BAs (zinc blende): lattice thermal conductivity at 300 K controlled by biaxial strain in the (110) plane

Calculations with PET-OMat-S, carried out in UPET 0.3.1, are used to find the biaxial strain in the (110) plane that brings the lattice thermal conductivity at 300 K of BAs (zinc blende) to 1065 W/(m K), within 7 W/(m K). Of all possible settings, only -1, 0, +1 and +2 % are covered by calculations.

The search begins at -1 %, with a result of 1082 W/(m K). Too high a value at the very first setting, which lies at one end of the range, leaves settings on one side only. Of these, +1 % is tried next and gives 1010 W/(m K). With the target bracketed by -1 % and +1 %, a run at 0 % follows and yields 1062 W/(m K). With that, the result lies within the tolerance, and the search stops after three runs. By interpolation, the setting for exactly 1065 W/(m K) is about -0.15 %.